Calculations with PBE in VASP are used to find the biaxial strain in the (001) plane for which YInSiGeO7 (P1) attains a band gap of 3.166 eV, to within 0.010 eV. The settings considered here are restricted to -1, 0, +1 and +2 %.

An initial run is made at 0 % and results in 3.102 eV. This value is too low, and a single run does not show in which direction to proceed, so a second run is made at −1 %. It gives 3.161 eV. The target is thus reached within the tolerance, and the search was completed after two runs.